For MgZnO2 (P-4m2), the task is to find the biaxial strain in the (001) plane at which the volume per atom comes to 12.288 Å³, give or take 0.009 Å³. The runs were done with PBE in the unnamed plane-wave code. Since the calculations can only be done at -1.5, -0.75, 0, +0.75 and +1.5 %, the question really comes down to which of these settings gets closest.

At 0 %, the starting point, the result is 12.247 Å³.
The current result is too low, and stretching a crystal usually gives it more volume. Putting those two together, the next setting to try was +0.75 %. It gave 12.289 Å³.
This result is within the tolerance, which ends the search.